Using PBE in VASP 6.6.1, we search for the biaxial strain in the (0001) plane that gives Mg3ZnSi2O8 (R-3m) a band gap of 3.222 eV, within a tolerance of 0.020 eV. Only the settings 0, +0.8, +1.6 and +2.4 % can actually be computed here.

Starting at 0 %, we obtain 3.521 eV.

We started at the edge of the range and landed too high. From here the search can only go one way, so we try +1.6 %. This gives 3.214 eV.

That meets the target, so we stop after two runs.